### Search over biaxial strain in the (0001) plane for a chosen density of ZrOs2 (P6_3/mmc)

The question for this entry: at which biaxial strain in the (0001) plane does the density of ZrOs2 (P6_3/mmc) reach 15.46 g/cm³, within 0.04 g/cm³? We answer it with PBEsol calculations in VASP. Only -2.4, -1.2, 0, +1.2 and +2.4 % are available as settings for a run.

Starting point: 0 %, which gives 15.84 g/cm³. Our last value was too high, and since stretching a crystal usually lowers its density, we know where to look next. The run at +1.2 % gives 15.65 g/cm³. A linear estimate from the last two runs points to about +2.4 %. We run at the closest available setting, +2.4 %, and get 15.48 g/cm³. That is within the tolerance, so the search ends here.